This entry records a search among 14 crystals that contain sulfur for one with a basal-plane lattice thermal conductivity at 300 K of 21.1 W/(m K), to within 0.8 W/(m K). Candidates are calculated one after another using PET-MAD-S 1.6 in UPET.

The following table gives the known mean atomic mass of each candidate.

\begin{tabular}{lrr}
\hline
candidate & structure & mean atomic mass (u) \\
\hline
CsNaS & P4/nmm & 62.7 \\
Mg2TeS & P-4m2 & 52.1 \\
Zn4S3O & P6\_3mc & 46.7 \\
LiNbS2 & P6\_3/mmc & 41.0 \\
Cd3SeS2 & I-4m2 & 80.1 \\
LaSF & P4/nmm & 63.3 \\
KBiS2 & R-3m & 78.0 \\
MgZn2SeS2 & I-4m2 & 49.7 \\
Zn4Te2SeS & P3m1 & 78.5 \\
MgZn4S5 & I-4m2 & 44.6 \\
Zn2SeS & P-4m2 & 60.4 \\
CdHgS2 & P-4m2 & 94.3 \\
Zn3Be2SeS4 & I-4m2 & 42.1 \\
CdHgS2 & P3m1 & 94.3 \\
\hline
\end{tabular}

Earlier results for crystals that contain sulfur show that those with a higher mean atomic mass mostly have a lower basal-plane lattice thermal conductivity at 300 K. This trend guides the choice of candidates here.

The first calculation, for Zn2SeS, yielded 19.4 W/(m K).

The result falls short of the target. The next candidate is therefore Mg2TeS, whose mean atomic mass is lower at 52.1 u. Its result was 18.0 W/(m K).

The result for Mg2TeS moved away from the target, contrary to the rule of thumb. The mean atomic mass is evidently not the sole factor. The search continues. As the value is too low, the search moved to a lower mean atomic mass, choosing MgZn4S5 (44.6 u). The calculation gave 22.4 W/(m K).

A linear estimate from the last two results placed the target at a mean atomic mass of about 46.8 u. The nearest candidate left was Zn4S3O (46.7 u), which gave 20.6 W/(m K).

The result matches the target of 21.1 W/(m K), so this is the crystal that was looked for. The search took four runs.